We searched 11 sheets that contain tellurium for a minimum direct gap of 0.373 eV within 0.050 eV, calculating one candidate at a time with LDA in VASP.

Each candidate's mean nearest-neighbour distance, from earlier calculations:

| candidate | form | mean nearest-neighbour distance (Å) |
|---|---|---|
| PbSb2Te2Se2 | single layer | 2.92 |
| YTeCl | single layer | 2.83 |
| Bi2Te3 | 3 layers | 3.07 |
| BiSbTeSe2 | single layer | 2.85 |
| Al3TeSeS | single layer | 2.41 |
| WMoTe3Se | single layer | 2.60 |
| PbTe | single layer | 2.98 |
| Sb2TeSe2 | parallel, Se over Se | 2.85 |
| GaIn3Te2Se2 | 2 layers | 2.61 |
| BiTeCl | single layer | 2.93 |
| SnBi2Te4 | single layer | 3.06 |

Earlier results for sheets that contain tellurium show that those with a larger mean nearest-neighbour distance mostly have a smaller minimum direct gap, which guides the choice.

The first candidate is Sb2TeSe2, with a minimum direct gap of 0.677 eV.

Above the target, hence PbTe next, whose mean nearest-neighbour distance of 2.98 Å is larger. Result: 1.068 eV.

With PbTe, the value went the wrong way, which shows that the mean nearest-neighbour distance is not the only factor. We go on. Since the value is too high, we pick Bi2Te3 with its larger mean nearest-neighbour distance (3.07 Å) and obtain 0.389 eV.

That matches 0.373 eV within tolerance, and this crystal is the one looked for, found after three runs.